Finding a crystal with a given volume per atom among crystals that contain tantalum

We look for a crystal with a volume per atom of 15.7 Å³, within 0.2 Å³, among 11 crystals that contain tantalum. Each candidate is calculated separately with PBE, using GPAW.

For all candidates, the mean atomic mass is known in advance, as shown below.

| candidate | structure | mean atomic mass (u) |
|---|---|---|
| Ta9Co2S6 | P-62m | 114 |
| TiTaSiGe | Cm | 82 |
| TaMnP2 | P-3m1 | 74 |
| TaNbN2 | C2 | 75 |
| Li2ScTaRh4 | R-3m | 81 |
| LuTaPb2O6 | R3 | 87 |
| TaSi5C6 | P31m | 33 |
| TaVAsP | Imm2 | 84 |
| TaCr5N6 | P-6m2 | 44 |
| LiTaO3 | P4/mbm | 47 |
| TaWB2 | R-3m | 97 |

Earlier results for crystals that contain tantalum show that those with a higher mean atomic mass mostly have a larger volume per atom. This trend guides the choice of the next candidate. Starting with LiTaO3, we obtain 11.6 Å³. As the result falls short of the target, we turn to a crystal with a higher mean atomic mass, namely Li2ScTaRh4 (81 u), which yields 14.7 Å³. The value is below the target. The next candidate therefore has a higher mean atomic mass: LuTaPb2O6, at 87 u, gives 15.7 Å³. This is the crystal the search was looking for, so no further candidates need to be checked.